We sought the biaxial strain in the (110) plane at which the volume per atom of PbO (P4/nmm) reaches 20.33 Å³ within 0.08 Å³, using r2SCAN+rVV10 calculations in the unnamed plane-wave code. Calculations are available only at the following settings: -1.5, 0, +1.5 and +3 %.

The first run, at +3 %, gives 20.93 Å³. Because stretching a crystal usually gives it more volume, a value that is too high indicates on which side the target lies. The next run was therefore made at +1.5 % and yielded 20.37 Å³. This agrees with the target of 20.33 Å³ within the tolerance, and the search ends after two runs.